This entry seeks, among 11 crystals of three elements, one with a maximum zone-centre phonon frequency without LO shift of 578.7 cm⁻¹, within 40.0 cm⁻¹. The maximum zone-centre phonon frequency without LO shift is calculated for one candidate at a time with PBEsol in VASP. Each candidate's mean nearest-neighbour distance, taken from earlier calculations, is shown in the following table.

\begin{tabular}{lrr}
\hline
candidate & structure & mean nearest-neighbour distance (Å) \\
\hline
Ag4I2O & I4/mmm & 2.44 \\
BaMg2Pb & P4/mmm & 3.31 \\
CaFeH3 & cubic perovskite & 1.88 \\
Ag5BrCl4 & C2/m & 2.70 \\
Rb3TeF & Pm-3m & 2.96 \\
LiScO2 & Pnma & 2.00 \\
ZnSnO3 & R-3 & 2.03 \\
La3ScN & Pm-3m & 2.75 \\
Li4AgF5 & C2/m & 2.00 \\
Mg3SbH3 & Pm-3m & 2.60 \\
HfSi3O8 & Fmm2 & 1.64 \\
\hline
\end{tabular}

Within crystals of three elements, earlier results link a larger mean nearest-neighbour distance to a lower maximum zone-centre phonon frequency without LO shift in most cases, which guides the choice of candidates.

For La3ScN, the first candidate, the calculation gives 258.0 cm⁻¹.

The value is below the target. A candidate with a smaller mean nearest-neighbour distance, Ag4I2O at 2.44 Å, gives 432.4 cm⁻¹.

The last two points, taken on a straight line, suggest a mean nearest-neighbour distance of about 2.18 Å. The best remaining match is ZnSnO3, with 2.03 Å, and its result is 605.7 cm⁻¹.

Here the crystal that was looked for is found, and no further candidates are needed.